# Finding the biaxial strain in the (001) plane that gives SrO2 (Cmcm) a chosen mean nearest-neighbour distance

Our task concerns SrO2 (Cmcm). We look for the biaxial strain in the (001) plane at which its mean nearest-neighbour distance is 1.815 Å, within 0.002 Å. The calculations use r2SCAN+D3(BJ) and run in the unnamed code. Keep in mind that only a few settings are available. They are -1, 0, +1 and +2 %.

First we try 0 %. We obtain 1.828 Å. The current value is too high. Here the physics helps, since stretching a crystal usually moves its atoms apart. The next setting is therefore -1 %. It gives 1.816 Å. The result is close enough to the target of 1.815 Å. We can stop the search now.